### The pressure at which Al2PBr (R-3m) reaches the wanted mean nearest-neighbour distance

We looked for the pressure that brings the mean nearest-neighbour distance of Al2PBr (R-3m) to 2.602 Å, with a tolerance of 0.001 Å, using LDA in SIESTA. The calculations could be done at 0, 0.5, 1, 1.5 and 2 GPa only.

The run at 1.5 GPa comes out at 2.589 Å. Our current value is too low. From physics we expect that pressure usually brings the atoms closer together. Following that, we chose 1 GPa, and it gave 2.596 Å. From a straight line through the last two runs we expect the target at about 0.57 GPa. The nearest setting is 0.5 GPa, giving 2.602 Å. This meets the target of 2.602 Å within the tolerance, which ends the search.